The aim is to find, among 14 crystals that contain antimony, one with a band gap of 1.235 eV (tolerance 0.060 eV). Each candidate is calculated in turn with r2SCAN in GPAW 26.7.0.

The table lists the formation energy of each candidate, taken from earlier calculations.

\begin{tabular}{lrr}
\hline
candidate & structure & formation energy (eV/atom) \\
\hline
SbO2 & rutile & -1.2193 \\
YPtSb & half-Heusler & -1.3732 \\
In3Ag3BiSb & Pm & 0.0449 \\
Al6SbAs4P & C222 & -0.5734 \\
BiSb & CsCl type & 0.2933 \\
RbSb2 & C2/m & -0.4200 \\
Al4InSb2P3 & Cm & -0.4555 \\
GeSnBi2Sb2Te8 & C2/m & -0.0030 \\
PdPtSbI & P3m1 & -0.2078 \\
ScSbO3 & R3m & -2.5819 \\
AlGa2Sb3 & Cm & -0.2543 \\
Al3SbAs2 & I-4m2 & -0.4847 \\
Ga2InSb3 & I-4m2 & -0.2307 \\
Ge2Sb2Te4S & Cm & -0.0483 \\
\hline
\end{tabular}

Following earlier results for crystals that contain antimony, in which a higher formation energy mostly came with a smaller band gap, the choice is made accordingly.

The first candidate is AlGa2Sb3, with a band gap of 0.644 eV. Since the value is too low, we pick Al6SbAs4P with its lower formation energy (-0.5734 eV/atom) and obtain 1.546 eV. A straight line through the last two results puts the target at a formation energy of about -0.4634 eV/atom. Closest among those left is Al4InSb2P3 (-0.4555 eV/atom), which gives 1.241 eV. The result is within tolerance, so this is the crystal sought, and the search ends after three runs.